## Searching crystals that contain palladium for a given net spin moment per atom

Among 14 crystals that contain palladium, one with a net spin moment per atom of 1.63 μB is sought, within 0.05 μB. The net spin moment per atom comes from PBE runs in FLEUR, one candidate after the other. Atomic positions and cells were first relaxed with PBEsol.

Earlier calculations give the density of states near the Fermi level of each candidate:

| candidate | structure | DOS within 0.2 eV of the Fermi level (states/eV per atom) |
|---|---|---|
| Fe2Co3Pd3 | P-4m2 | 0.7 |
| Fe2PdPt | I4/mmm | 0.6 |
| Mn2PdPt | F-43m | 1.1 |
| Fe4CoPd | Pm | 0.8 |
| Co5Ni4Pd | P3m1 | 1.0 |
| CoPd2Rh | C2/m | 1.3 |
| FeNiPdRh | Pmmm | 0.8 |
| MnPd6Pt | P4/mmm | 1.5 |
| Fe2Co3Pd3 | P4mm | 0.8 |
| CoNiPd2 | P2/m | 1.3 |
| FeCoNiPd | Pmmm | 0.7 |
| MnFe2Ni2Pd3 | Amm2 | 0.9 |
| Co4PdPt5 | P4/m | 1.4 |
| Fe3CoNiPd | P4mm | 1.0 |

For crystals that contain palladium, earlier results link a higher density of states near the Fermi level to a smaller net spin moment per atom in most cases, which helps pick the next candidate.

Starting with Fe2Co3Pd3 (P4mm) gives 1.46 μB. That is too low, so the next candidate has a lower density of states near the Fermi level: Fe2Co3Pd3 (P-4m2), at 0.7 states/eV per atom. It gives 1.48 μB. Too low. Next comes Fe2PdPt, with a lower density of states near the Fermi level of 0.6 states/eV per atom. Result: 1.63 μB. The result lies within the tolerance, so this is the crystal being sought.